Which of 11 crystals of two elements had a density of 12.4 g/cm³, within 0.2 g/cm³? To find out, we calculated the density of one candidate at a time, using PBE0 in VASP 6.6.1.

For every candidate, the mean atomic mass was known in advance. It is given in the table below.

```
candidate,structure,mean atomic mass (u)
BN,zinc blende,12.4
MnSi,CsCl type,41.5
SiO2,P4_12_12,20.0
SiO2,P6_422,20.0
CsH,CsCl type,67.0
KCl,rock salt,37.3
CdS,rock salt,72.2
ZnO,CsCl type,40.7
AlRu,CsCl type,64.0
PtSe,WC type,137.0
BaTe,rock salt,132.5
```

We used a trend seen in earlier results for crystals of two elements: those with a higher mean atomic mass mostly had a higher density. This guided which candidate we picked.

We began with MnSi and obtained a density of 6.6 g/cm³.

This was too low, so next we chose a crystal with a higher mean atomic mass: BaTe, whose mean atomic mass is 132.5 u. It gave 5.0 g/cm³.

Here the rule of thumb failed: the result for BaTe was further from the target than before. Other things besides the mean atomic mass played a part, so we went on. We were below the target. Following the rule of thumb, we tried PtSe, whose mean atomic mass of 137.0 u is higher. The result was 12.3 g/cm³.

That was close enough, and we had found the crystal we were after.